# Cs2TeCl6 (Fm-3m): reaching a target band gap by varying the share of Cl replaced by Br

For Cs2TeCl6 (Fm-3m), the share of Cl replaced by Br is changed until the band gap comes to 2.298 eV, within 0.040 eV. Method: PBEsol. Program: CP2K. Runs are available only at 0, 16.7, 50, 83.3 and 100 %.

Starting at 83.3 % gives 1.887 eV. The value is below the target. With one run the direction is not known, so the second run is at 100 %. Result: 1.827 eV. That step went the wrong way. The next run is at 50 % instead. It gives 2.026 eV.

That step was too small. The next run goes further, to 0 %. It gives 2.531 eV. By a straight line through the last two results, the target lies near 23 %. So the next run is at 16.7 %. It gives 2.316 eV. This is within the tolerance. The search ends.